# Screening films that contain hafnium for a chosen value of the density of states near the Fermi level

Which of 8 films that contain hafnium has a density of states near the Fermi level of 1.01 states/eV per atom, to within 0.02 states/eV per atom? We calculate the density of states near the Fermi level with PBE in Quantum ESPRESSO 7.5, one candidate at a time. The following table collects the mean nearest-neighbour distance of the candidates, as found in earlier calculations.

| candidate | crystal structure | film | mean nearest-neighbour distance (Å) |
|---|---|---|---|
| Hf2Ti2CN3(11-20) | R-3m | 7.8 Å | 2.104 |
| Hf4N3(11-20) | R3m | 4.8 Å | 2.106 |
| SrHfZn2(110) | P4/mmm | 7.4 Å | 2.926 |
| BaHfZn2(110) | P4/mmm | 7.5 Å | 2.950 |
| HfTiCN(110) | P4/mmm | 6.8 Å | 2.164 |
| Hf5CN4(110) | I4/m | 20.4 Å | 2.220 |
| HfSi(001) | – | 8 Å, Hf at the surface | 2.556 |
| HfTi4N5(001) | Immm | 15.3 Å | 2.084 |

We choose with a rule drawn from earlier results for films that contain hafnium: a larger mean nearest-neighbour distance mostly means a higher density of states near the Fermi level.

Our first choice is Hf2Ti2CN3(11-20). Its density of states near the Fermi level is 0.50 states/eV per atom. That is too low, so next we take a crystal with a larger mean nearest-neighbour distance: SrHfZn2(110), whose mean nearest-neighbour distance is 2.926 Å. It gives 0.86 states/eV per atom. To bring the value up, we pick BaHfZn2(110), whose mean nearest-neighbour distance of 2.950 Å is larger. This yields 1.01 states/eV per atom. With 1.01 states/eV per atom, BaHfZn2(110) meets the target of 1.01 states/eV per atom, after three runs.